Selection of a crystal with a given mean nearest-neighbour distance from crystals of space group Pmma

This search determines which of 9 crystals of space group Pmma reaches a mean nearest-neighbour distance of 1.78 Å within 0.03 Å. The mean nearest-neighbour distance is obtained with LAK in VASP, for one candidate per run. The following table gives the mean atomic mass of every candidate, which is available in advance.

| candidate | mean atomic mass (u) |
|---|---|
| SiGe | 50.4 |
| SiSn | 73.4 |
| PtW | 189.5 |
| SiC | 20.0 |
| LaHfNO2 | 72.7 |
| LaZrNO2 | 55.2 |
| LaTiNO2 | 46.6 |
| VPt | 123.0 |
| PtMo | 145.5 |

Earlier results for crystals of space group Pmma show that those with a higher mean atomic mass mostly have a larger mean nearest-neighbour distance. This guides the choice of candidates. Starting with VPt, the calculation yields a mean nearest-neighbour distance of 2.69 Å. Above target. Selecting a lower mean atomic mass: SiC, mean atomic mass 20.0 u, result 1.77 Å. This crystal is the one sought, and the search ends.